# Solving for share of Ag replaced by Pd: the density of ZnAg (R-3m)

For ZnAg (R-3m), we search for the share of Ag replaced by Pd at which the density equals 9.591 g/cm³ within 0.030 g/cm³. All runs use PBEsol in GPAW. Only 0, 25, 50, 75 and 100 % are available as settings for the runs.

The search begins at 0 %, which gives 9.390 g/cm³. We start at the end of the available settings, and the value comes out too low. The remaining settings all lie on one side, so we take 50 % next and find 9.751 g/cm³. Through the last two results, a straight line hits the target near 28 %. At 25 %, the nearest setting we can use, we get 9.582 g/cm³. This matches the target 9.591 g/cm³ within the tolerance, so no further run is needed. The search uses three runs.